For Ga2In2Se3S (P3m1), we need the pressure at which its lattice parameter a comes to 3.790 Å within 0.002 Å. We find it with PET-MAD-S 1.6+D3(BJ) runs in UPET. The available settings are 0, 0.5, 1 and 2 GPa, and runs are limited to these.

A first run at 0.5 GPa returns 3.826 Å.

It is known that pressure usually shortens the lattice parameters. As the current value is too high, the search moves to 2 GPa and obtains 3.791 Å. That is close enough to the target of 3.790 Å, and the search stops here.